**Tuning the minimum direct gap of CsAu (CsCl type) by pressure**

The pressure that brings the minimum direct gap of CsAu (CsCl type) to 2.10 eV ± 0.05 eV is sought, using B3LYP in PySCF. Crystal structures were relaxed beforehand with r2SCAN. The answer must come from runs at 0, 2, 4, 6 and 8 GPa, since these are the only settings that can be computed.

At 0 GPa, the result is 2.45 eV.

The first run already used a setting at the end of the range, and its value came out too high. That leaves only the settings on one side of it, so the next run uses 2 GPa. It gives 2.09 eV.

That meets the target within the tolerance. The search stops here after two runs.